For BiSBr (Pnma), the biaxial strain in the (010) plane that gives a band gap of 1.847 eV within 0.009 eV is determined with PBE+D3(BJ), using CP2K. Only the settings -2, -1, 0, +1 and +2 % are available for runs.

The first run, at 0 %, gives 1.789 eV. The value falls short of the target. Since the direction is not known from a single run, a second run is made at +2 %, giving 1.888 eV. A straight-line estimate through the last two points gives about +1.2 %. The nearest available setting is +1 %, and it yields 1.846 eV. The target of 1.847 eV is thereby met within the tolerance. No further runs are needed.

The runs described above are collected in the following table in chronological order.

| strain (%) | band gap (eV) |
|---|---|
| 0 | 1.789 |
| 2 | 1.888 |
| 1 | 1.846 |